**Searching crystals that contain palladium for a chosen volume per atom**

We search among 13 crystals that contain palladium for one with a volume per atom of 12.7 Å³ within 0.1 Å³, computing one candidate after the other with MEAM in LAMMPS 22 Jul 2025.

We start from the known mean atomic mass of all candidates:

```
candidate	structure	mean atomic mass (u)
Ni5Pd	P2/m	66.6
Ni3Pd	C2/m	70.6
Ni3Pd	Cu3Au type	70.6
CoPd	P-3m1	82.7
CoPd	Fd-3m	82.7
Ni2Pd	I4/mmm	74.6
Co3Pd2	C2/m	77.9
NiPd	P-6m2	82.6
CoPd	P4/mmm	82.7
NiPd5	P-3m1	98.5
VPd3	I4/mmm	92.6
CuPd	CsCl type	85.0
NiPd	R-3m	82.6
```

We let earlier results guide the choice: for crystals that contain palladium, the volume per atom is mostly larger where the mean atomic mass is higher.

The first candidate is CoPd (Fd-3m), and its volume per atom comes out as 13.1 Å³. Since the value is too high, we choose Co3Pd2, with a lower mean atomic mass of 77.9 u, and obtain 12.6 Å³. That matches the target 12.7 Å³ within the tolerance, and the search stops at this crystal after two runs.